## Biaxial strain in the (001) plane as a means of setting the density of Ti2Sn3Se5S5 (Cm)

For Ti2Sn3Se5S5 (Cm), the question is which biaxial strain in the (001) plane brings the density to 4.644 g/cm³, within 0.007 g/cm³. This is answered by calculations with rev-vdW-DF2 in VASP. Runs are limited to 0, +1.5, +3 and +4.5 %, and no intermediate settings are available.

We begin at 0 %, which gives 4.802 g/cm³. Physically, stretching a crystal usually lowers its density. As the value so far is too high, the next run was made with +3 %, which yields 4.665 g/cm³. The last step went the right way but not far enough, so the next run is at +4.5 %, further on. It gives 4.628 g/cm³. The target of 4.644 g/cm³ falls between the results obtained for +3 % and +4.5 %, two adjacent settings, and both miss it by more than the tolerance. The search therefore ends with +4.5 % as the closest setting, at 4.628 g/cm³. A straight line through the two results reaches the target near +3.9 %.